The aim is to find the strain along [001] under uniaxial stress giving CoNiPd2Ge4 (Pm) a transverse strain of -0.252 %, accurate to 0.050 %. Each run is an LDA calculation in the unnamed plane-wave code. The set of possible runs is fixed: -1.5, -0.75, +0.75 and +1.5 %.

Starting at -0.75 %, the result is 0.263 %. So far the result is too high, and we know that a crystal that is stretched in one direction usually shrinks across it. That points to +0.75 % as the next setting. It gives -0.269 %. The result lies within the tolerance, which ends the search after two runs. Interpolated between the runs, the setting for exactly -0.252 % is about +0.702 %.